Adjusting biaxial strain in the (001) plane to reach a set maximum atomic spin moment for Mn2PdIr (C2/m)

This section looks for the biaxial strain in the (001) plane at which the maximum atomic spin moment of Mn2PdIr (C2/m) is 3.25 μB, within 0.01 μB. All runs use PBE in VASP. All calculations start from structures relaxed with PBEsol. The accessible settings are limited to -1, 0, +1 and +2 %, and no intermediate values can be run.

At 0 %, the first run gives 3.12 μB. This is too low, and one run does not show which way to go, so a second run is made at +2 %. It gives 3.25 μB. This meets the target of 3.25 μB within the tolerance, and no further runs are needed after two runs.